Which biaxial strain in the (010) plane gives Sc3Al3In2N8 (Cm) a volume per atom of 11.144 Å³, within 0.010 Å³? This is found by calculation, with PBE in VASP 6.6.1. Runs are possible only at 0, +0.75, +1.5 and +2.25 %.

Starting at +0.75 %, the value comes out at 10.961 Å³.
So far the result is too low. It is known that stretching a crystal usually gives it more volume. The search therefore moves to +2.25 %, which gives 11.146 Å³.
This lies close enough to the target of 11.144 Å³, and the search stops after two runs.